From a set of 11 crystals with the fluorite structure, a crystal with a density of 4.8 g/cm³ (tolerance 0.2 g/cm³) is sought. The calculations are carried out with r2SCAN in the unnamed plane-wave code, for one candidate at a time. For all candidates, the mean atomic mass is available in advance, as shown below.

| candidate | mean atomic mass (u) |
|---|---|
| TaGe2 | 109 |
| ZrO2 | 41 |
| BaF2 | 58 |
| PtSb2 | 146 |
| VH2 | 18 |
| PtS2 | 86 |
| MoH2 | 33 |
| CeO2 | 57 |
| CoRu2 | 87 |
| PbO2 | 80 |
| MgH2 | 9 |

Earlier results for crystals with the fluorite structure show that those with a higher mean atomic mass mostly have a higher density. This trend guides the choice of the next candidate. For the first candidate, CoRu2, the calculation yields 10.0 g/cm³. With the value too high, MgH2 is chosen next for its lower mean atomic mass of 9 u. The calculation returns 1.7 g/cm³. A straight line through the last two results puts the target at a mean atomic mass of about 38 u. Among the remaining candidates, ZrO2 comes nearest, with 41 u, and it gives 6.2 g/cm³. A linear estimate from the two most recent results places the target near a mean atomic mass of 31 u. The closest remaining candidate is MoH2 (33 u), which yields 7.7 g/cm³. The result for MoH2 runs against the expected trend, moving away from the target. The mean atomic mass therefore offers only partial guidance, and the search continues. With the value too high, VH2 is chosen next for its lower mean atomic mass of 18 u. The calculation returns 4.8 g/cm³. With this result inside the tolerance, the crystal sought has been found after five runs.